In this part we want to find which of 13 crystals that contain silicon has a minimum direct gap of 2.5 eV, within 0.2 eV. The minimum direct gap is calculated for one candidate at a time with LDA in PySCF. We did not relax the structures in this step. They had already been relaxed with PBEsol.

For every candidate the mean atomic mass is already known, and we list it here.

| candidate | structure | mean atomic mass (u) |
|---|---|---|
| ZrSiO4 | Cmmm | 30.6 |
| SiO2 | I-42d | 20.0 |
| Si3C5 | P-43m | 18.0 |
| Si3Sn | R3m | 50.7 |
| SiO2 | rutile | 20.0 |
| SiGe | zinc blende | 50.4 |
| Si2Ge3Sn | Imm2 | 65.5 |
| HfSiC2 | R3m | 57.6 |
| Si3N4 | I-43d | 20.0 |
| GeSiO3 | cubic perovskite | 29.7 |
| SiSn | zinc blende | 73.4 |
| Si3Ge4Sn | P-43m | 61.7 |
| SiGe | P3m1 | 50.4 |

Our choice was guided by earlier results for crystals that contain silicon, where those with a higher mean atomic mass mostly have a smaller minimum direct gap. We started with SiGe (P3m1), which gives 0.3 eV. The result is too low. GeSiO3, with a mean atomic mass of 29.7 u, is a candidate with a lower mean atomic mass, and it gives 2.4 eV. So this is the crystal we were looking for.